# Which of the crystals that contain oxygen has the wanted minimum direct gap

This exercise looks for a minimum direct gap of 0.4 eV, within 0.1 eV, among 8 crystals that contain oxygen. Candidates are run one after the other with PBE in GPAW 26.7.0. The following table gives the formation energy of the candidates, taken from earlier calculations.

| candidate | formation energy (eV/atom) |
|---|---|
| ZnIn2O4 (spinel) | -1.50 |
| MgZn2O3 (Pmm2) | -1.81 |
| LaScAl2O6 (P4/mmm) | -3.01 |
| NaYSO (Pmm2) | -2.09 |
| HfSO (half-Heusler) | -1.81 |
| ZrHfO4 (R-3m) | -3.39 |
| NaInSO (Pmm2) | -1.13 |
| MgHfIn2O6 (P-6m2) | -2.12 |

Within crystals that contain oxygen, earlier results show that the minimum direct gap is mostly smaller when the formation energy is higher. Candidates are chosen with this in mind. For MgZn2O3, the first candidate, the calculation gives 1.3 eV. The value is too high. NaInSO, with a higher formation energy of -1.13 eV/atom, comes next and gives 0.4 eV. This is the crystal the search was looking for.